## Selecting from films with (11-20) faces by surface energy

This section searches 13 films with (11-20) faces for one with a surface energy of 1.031 J/m², within 0.100 J/m², calculating one candidate at a time with PET-OMAD-S in UPET.

Listed below is the mean nearest-neighbour distance for each candidate, as found in earlier calculations.

```
candidate,crystal structure,film,mean nearest-neighbour distance (Å)
AlGa2Sb2As(11-20),P3m1,6.4 Å,2.547
SrCuP(11-20),P6_3/mmc,8.3 Å,2.484
MgHg4S5(11-20),R3m,8.4 Å,2.450
TaMoCN(11-20),P-6m2,7.2 Å,2.051
CaSi2(11-20),CdI2 type,15.5 Å,2.587
TaNbC(11-20),P3m1,7.8 Å,2.114
MoN(11-20),WC type,7.1 Å,2.096
ScTiCN(11-20),R3m,9.4 Å,2.031
TiMoN2(11-20),P6_3/mmc,5.7 Å,2.001
Si3C(11-20),P3m1,5.1 Å,1.973
Si2GeC(11-20),R3m,6.9 Å,2.002
Cd2SeS(11-20),P3m1,6.3 Å,2.504
LiGaSe2(11-20),R3m,6.1 Å,2.348
```

Guiding the choice is a trend seen in earlier results for films with (11-20) faces: a larger mean nearest-neighbour distance mostly goes with a lower surface energy.

First comes Si2GeC(11-20), whose surface energy comes out as 0.736 J/m². For Si3C(11-20), chosen for its smaller mean nearest-neighbour distance of 1.973 Å after a result that was too low, the calculation gives 1.008 J/m². With this crystal found, the search is complete after two runs.